**Target ionisation energy: a search among sheets that contain cadmium**

Which of the 8 sheets that contain cadmium has an ionisation energy of 5.91 eV, to within 0.02 eV? The ionisation energy is calculated for one candidate at a time with WC in GPAW. Structural relaxation was carried out separately, using PBEsol, before the properties were calculated. For reference, the table below lists the band gap of every candidate, taken from earlier calculations.

```
candidate   band gap (eV)
MnCdCl4              2.07
CdBiSe2Cl            0.72
MnCdBr4              1.80
CdS                  0.75
MnCdBr2Cl2           1.98
CdBiClO2             3.22
CdBiS2Cl             1.20
CdBi2S4              1.02
```

Earlier results for sheets that contain cadmium show that those with a larger band gap mostly have a higher ionisation energy, and this guides the choice of the next candidate. The first candidate is MnCdBr2Cl2, with a calculated ionisation energy of 6.09 eV. As the value exceeds the target, a crystal with a smaller band gap is chosen next. This is MnCdBr4, at 1.80 eV, and the result is 5.90 eV. As this falls within the tolerance, the search ends with this crystal after two runs.